## Progress on finding the strain along [010] under uniaxial stress that gives InAgBi (Imm2) the wanted transverse strain

The question for this part of the work was at what strain along [010] under uniaxial stress the transverse strain of InAgBi (Imm2) comes to -0.75 %, within 0.07 %. We answered it with PET-OMat-S calculations in UPET. The set of settings we were able to run comprises -2, -1, +1 and +2 % and nothing else.

The first run, at -1 %, gave 0.30 %.

Since a crystal that is stretched in one direction usually shrinks across it, and the value found so far was too high, the search shifted to +2 %, where the result was -0.78 %. That is close enough to the target of -0.75 %, and no further runs were needed.